# Looking through crystals that contain mercury for a given formation energy

I looked for a crystal among 12 crystals that contain mercury whose formation energy is −0.402 eV/atom, allowing 0.020 eV/atom either way, using MACE-MPA-0 in MACE on one candidate at a time. I list the mean nearest-neighbour distance of each candidate here, as known from earlier calculations.

```
candidate           mean nearest-neighbour distance (Å)
Zn2HgS3 (P3m1)                                   2.4033
CaHgGeSe3 (P-6)                                  2.6542
Cd3HgTe4 (P-43m)                                 2.8808
Cd4HgS5 (R3m)                                    2.5748
MgHgO2 (P-4m2)                                   2.0724
BeHg2Te3 (P3m1)                                  2.6652
GaAgHg2Te4 (I-42m)                               2.7571
Hg2Pb3Te5 (C2/m)                                 3.1084
GaHgS2Cl (P2/m)                                  2.5206
LuYHg6 (R-3m)                                    3.0866
HgTe4S (Pmmn)                                    2.8254
RbCd3HgAs3 (Pmm2)                                2.8941
```

The choice is guided by earlier results for crystals that contain mercury, where a larger mean nearest-neighbour distance has mostly come with a higher formation energy.

The first candidate is BeHg2Te3, and its formation energy comes out as −0.149 eV/atom. To bring the value down I go to a smaller mean nearest-neighbour distance: GaHgS2Cl at 2.5206 Å gives −0.383 eV/atom. I stopped here, since this crystal fits the target of −0.402 eV/atom.